Target: a mean nearest-neighbour distance of 1.766 Å ± 0.001 Å for SiO2 (rutile). Setting varied: pressure. Method: PET-OMat-S+D3(BJ), run in UPET. The accessible settings are limited to 0, 2, 4 and 8 GPa.

The search starts at 8 GPa, which gives 1.759 Å. 2 GPa is chosen next, because the value is too low and pressure usually brings the atoms closer together. It gives 1.766 Å. This matches the target of 1.766 Å within the tolerance, so the search ends after two runs.